A search through crystals of space group R-3m for a wanted mean nearest-neighbour distance

To find the crystal among 12 crystals of space group R-3m whose mean nearest-neighbour distance is 2.7454 Å, within 0.0300 Å, the candidates were calculated one by one with VASP at the r2SCAN level. Each candidate is listed below together with its mean atomic mass, which was known in advance.

| candidate | mean atomic mass (u) |
|---|---|
| ScAgO2 | 46.21 |
| SrCaO2 | 39.92 |
| CsMgCl3 | 52.71 |
| Rb2CdSeSO6 | 44.58 |
| BaSi2 | 64.50 |
| Ti5Al2C3 | 32.93 |
| MgZnSe2 | 61.91 |
| Ge5Te2Se3 | 85.53 |
| LiCuCl2 | 35.35 |
| In3BN4 | 51.41 |
| Ti4WC5 | 43.54 |
| Sn2SeS | 87.11 |

Since earlier results for crystals of space group R-3m show that a higher mean atomic mass generally comes with a larger mean nearest-neighbour distance, this was used as a guide in the search.

I started with LiCuCl2, and its mean nearest-neighbour distance comes out as 2.5442 Å. The value is below the target, so the search moves to a candidate with a higher mean atomic mass. This is Rb2CdSeSO6, whose mean atomic mass is 44.58 u, and it gives 1.9351 Å. Contrary to the rule of thumb, the result for Rb2CdSeSO6 went away from the target, showing that the mean atomic mass is not all that counts, and so the search carries on. Since the result is too low, I chose a crystal with a higher mean atomic mass next, namely Sn2SeS (87.11 u), and it gives 2.9390 Å. This is too high, so the next candidate should have a lower mean atomic mass: Ge5Te2Se3, with a mean atomic mass of 85.53 u, which gives 2.8567 Å. As this is too high, a crystal with a lower mean atomic mass was needed, so BaSi2 (mean atomic mass of 64.50 u) came next and gave 2.7372 Å. That is within the tolerance, which identifies this crystal as the one being searched for.